The aim is to find the share of Ag replaced by Au that brings the bulk modulus of Ag (fcc) to 111 GPa, to within 3 GPa. Calculations use EAM in LAMMPS. The available settings are 0, 25, 50, 75 and 100 %, and runs are limited to these.

Starting at 0 %, the calculation yields 104 GPa. Starting from an extreme setting left just one direction open once the first value proved too low. Next in line is 25 %, which yields 113 GPa. Since this falls within the tolerance, no further run is needed. By interpolation, the setting for exactly 111 GPa is about 19.4 %.